We determine the biaxial strain in the (100) plane at which the density of Ti3NiSi4 (Pm) reaches 4.83 g/cm³ within 0.01 g/cm³, using MACE-MPA-0 calculations in MACE. Calculations are available only at the following settings: -4.5, -3, -1.5 and 0 %.

The search starts at 0 %, giving 4.66 g/cm³.

The result so far is too low. Given that stretching a crystal usually lowers its density, −3 % is chosen next and yields 4.80 g/cm³.

The step went the right way but fell short. A run further on, at −4.5 %, yields 4.84 g/cm³.

This lies within the tolerance, and the search ends.